### Screening crystals of the WC type for a target lattice parameter c

Of 10 crystals of the WC type, the aim was to identify one with a lattice parameter c of 4.287 Å, to within 0.050 Å. The lattice parameter c was obtained with r2SCAN in GPAW 26.7.0, candidate by candidate.

The following table lists the known mean atomic mass of each candidate.

```
candidate  mean atomic mass (u)
MoGe                       84.3
NbS                        62.5
LiIr                       99.6
GaN                        41.9
TaS                       106.5
MoP                        63.5
AlPt                      111.0
CuIr                      127.9
CoOs                      124.6
VS                         41.5
```

Among crystals of the WC type, earlier results had shown that a higher mean atomic mass was mostly accompanied by a larger lattice parameter c. I used this to choose the next candidate. Starting with MoP, the lattice parameter c was found to be 3.184 Å. Since the result was too low, the next candidate was chosen with a higher mean atomic mass. This was CoOs (124.6 u), which gave 4.095 Å. The result was too low. A candidate with a higher mean atomic mass was therefore chosen, CuIr at 127.9 u, and it gave 4.308 Å. With this result the crystal being looked for had been found, after three runs.